I ran HSE06 in the unnamed code to find the pressure at which La2ScInO6 (P2_1/c) reaches a lattice parameter b of 5.656 Å. The tolerance was 0.004 Å. I can only run it at 0, 3, 6 and 9 GPa.

At 0 GPa, the first result is 5.685 Å.
Right now the value is too high. Since pressure usually shortens the lattice parameters, I moved to 6 GPa. The value there is 5.630 Å.
The linear estimate from the last two runs is about 3.2 GPa. I used 3 GPa, the closest setting, and got 5.656 Å.
That is within the tolerance, so the search stops here.

This table gives each run in the order I made it.

```json
[
  {"pressure (GPa)": 0, "b (Å)": 5.685},
  {"pressure (GPa)": 6, "b (Å)": 5.630},
  {"pressure (GPa)": 3, "b (Å)": 5.656}
]
```